### Finding the biaxial strain in its plane at which WSe2 (single layer) reaches a given maximum zone-centre phonon frequency without LO shift

Problem: find the biaxial strain in its plane for which the maximum zone-centre phonon frequency without LO shift of WSe2 (single layer) equals 302 cm⁻¹ within a tolerance of 1 cm⁻¹. Calculations use GFN1-xTB in tblite 0.8.0. Consider only 0, +1, +2 and +3 %, since runs at any other setting are not possible here.

The run at +1 % returns 306 cm⁻¹.

This is too high. One run does not show which direction lowers the value, so a second run is made at 0 %. It gives 310 cm⁻¹.

A straight line through the last two runs reaches the target at about +2.0 %. The nearest available setting is +2 %, which gives 302 cm⁻¹.

The value is accepted. In total, three runs were made.